# How the biaxial strain in the (110) plane sets the density of C (Ia-3)

Using SCC-DFTB in DFTB+ 25.1, we will search for the biaxial strain in the (110) plane at which the density of C (Ia-3) comes to 3.624 g/cm³, allowing a deviation of 0.020 g/cm³. Keep in mind that runs can only be done at the following settings: -2.4, -1.2, 0, +1.2 and +2.4 %.

Starting at 0 %, the result is 3.561 g/cm³.

So far the value is too low. Since stretching a crystal usually lowers its density, the next setting should lie on the side this points to, so we try -2.4 %. It gives 3.716 g/cm³.

Next, we draw a straight line through the last two points. It meets the target near -1.0 %, so we run at -1.2 %, the closest setting, and get 3.637 g/cm³.

Since this lies within the tolerance, no further runs are needed.

For reference, here are all the runs from this walkthrough, listed in the order they were carried out.

| strain (%) | density (g/cm³) |
|---|---|
| 0 | 3.561 |
| -2.4 | 3.716 |
| -1.2 | 3.637 |